### Screening crystals of space group C2/m by density

Here the search runs over 11 crystals of space group C2/m. The aim is a density of 5.5 g/cm³, within 0.2 g/cm³, and each candidate is calculated separately with r2SCAN in VASP.

Before any calculation, we have the mean atomic mass of each candidate, as listed below.

| candidate | mean atomic mass (u) |
|---|---|
| Ni3Sn2Bi2 | 118.78 |
| BaHgPb | 181.71 |
| AlCu | 45.26 |
| IrTe2 | 149.14 |
| Ca2HgC3N6 | 33.40 |
| SnPb3Te4 | 156.34 |
| TiTa2NbC4 | 68.84 |
| Zr3CN2 | 52.28 |
| ZrNb2N3 | 53.18 |
| Ni4Pd | 68.24 |
| Zr3Si2O10 | 32.66 |

In earlier results for crystals of space group C2/m, the crystals whose mean atomic mass is higher mostly have a density that is higher. This trend guides the choice.

Starting with IrTe2, we find a density of 10.2 g/cm³. This is too high, so the next candidate should have a lower mean atomic mass: AlCu, with a mean atomic mass of 45.26 u. It gives 5.5 g/cm³. This crystal satisfies the search, which ends here after two runs.